This part of the report searches 10 crystals that contain aluminium for one with a mean nearest-neighbour distance of 2.5998 Å, within 0.0300 Å, and the mean nearest-neighbour distance of each candidate is calculated in turn with PBEsol in the unnamed plane-wave code.

Each candidate is listed below together with its mean atomic mass, which was known in advance.

| candidate | structure | mean atomic mass (u) |
|---|---|---|
| Zr3Al3Cu2Pd | P-62m | 65 |
| Al3Rh2Ru | P4/mmm | 65 |
| ZrHfAl3C4 | P-6m2 | 44 |
| InAlN2 | P3m1 | 42 |
| Al6NiAg3 | P-3m1 | 54 |
| Ti2AlN | R3m | 34 |
| Al2PtRh | P4/mmm | 88 |
| Al5Ni2PtRu2 | P4/mmm | 65 |
| AlIn | Pm | 71 |
| Al3Ga2InN6 | Pm | 35 |

For crystals that contain aluminium, earlier results indicate that a higher mean atomic mass usually goes together with a larger mean nearest-neighbour distance. This helped in deciding which candidate to try. The search begins with Al6NiAg3, for which the calculation gives 2.5346 Å. The value is below the target, so the search moves to a candidate with a higher mean atomic mass. This is Zr3Al3Cu2Pd, whose mean atomic mass is 65 u, and it gives 2.5980 Å. That is within the tolerance, which identifies this crystal as the one being searched for.